# Finding the pressure at which CsCl (CsCl type) reaches a chosen linear thermal expansion coefficient at 300 K

Calculations with PBEsol in VASP 6.6.1 are used to find out which pressure brings the linear thermal expansion coefficient at 300 K of CsCl (CsCl type) to 20.5 ×10⁻⁶/K, to within 1.0 ×10⁻⁶/K. No settings other than 0, 1.5, 3, 4.5 and 6 GPa can be used in the calculations.

The value at 0 GPa, the first setting tried, is 49.4 ×10⁻⁶/K. Since the first result was too high and it came from the setting at the very end of the range, the search had to move in the only direction left. This led to 1.5 GPa, which gave 32.5 ×10⁻⁶/K.

A straight line through the last two runs reaches the target at about 2.6 GPa. The nearest setting available is 3 GPa, which gives 24.9 ×10⁻⁶/K. From the last two runs, a straight line would reach the target near 3.9 GPa. Since the nearest available setting is 4.5 GPa, the next run uses it and gives 20.7 ×10⁻⁶/K. This meets the target of 20.5 ×10⁻⁶/K within the tolerance, and the search ends.